The goal is the biaxial strain in the (0001) plane at which Zn3AlInO6 (R3m) has a minimum direct gap of 1.305 eV, to within 0.004 eV. Each run uses PBEsol in Quantum ESPRESSO. Only -3, -2, -1 and 0 % are open to calculation.

A first calculation at 0 % gives 1.320 eV.
The value from the first run is too high. That run used an extreme setting, so every remaining setting lies on one side. We try -2 % next and get 1.278 eV.
A linear estimate from the last two points gives about -0.7 %. We run the closest available setting, -1 %, and get 1.306 eV.
Close enough to the target of 1.305 eV. The search ends after three runs.

Here are all the runs, in the order they were done.

| strain (%) | minimum direct gap (eV) |
|---|---|
| 0 | 1.320 |
| -2 | 1.278 |
| -1 | 1.306 |